# On the pressure required for a chosen lattice parameter a in LiC (Immm)

At which pressure does the lattice parameter a of LiC (Immm) come to 3.55 Å, within 0.01 Å? This question is addressed by r2SCAN calculations performed with GPAW 26.7.0. Runs are available exclusively at 0, 2, 4 and 8 GPa, and no intermediate settings were examined.

An initial run at 8 GPa yields 3.41 Å. The present value is too low. Because pressure usually shortens the lattice parameters, the appropriate next setting is 4 GPa, and this yields 3.50 Å. From a linear estimate through the last two points, the target should lie at roughly 1.8 GPa. At 2 GPa, the closest available setting, we obtain 3.55 Å. This value meets the target within the tolerance, and no further calculations are required.